## Which biaxial strain in the (001) plane gives ZnAl2O4 (spinel) the wanted strain normal to the plane

The question here is which biaxial strain in the (001) plane brings the strain normal to the plane of ZnAl2O4 (spinel) to 2.352 %, within 0.300 %. I ran MACE-MPA-0 in MACE to find it. The available runs cover -3, -1.5, +1.5 and +3 % and nothing in between.

Starting at +1.5 %, I obtain -1.614 %. At this point the value was too low, and it is known that a crystal that is stretched in a plane usually gets thinner across it. Following that, I tried -3 %, which gave 3.359 %. The linear estimate from the last two points is -2.1 %. I take -1.5 % as the nearest available setting. It gives 1.652 %. I found no setting that works. -3 % and -1.5 % are neighbouring settings, and the target of 2.352 % lies between their results, but neither result is within the tolerance. The closer one is -1.5 %, at 1.652 %. A straight line between the two results reaches the target at about -2.1 %.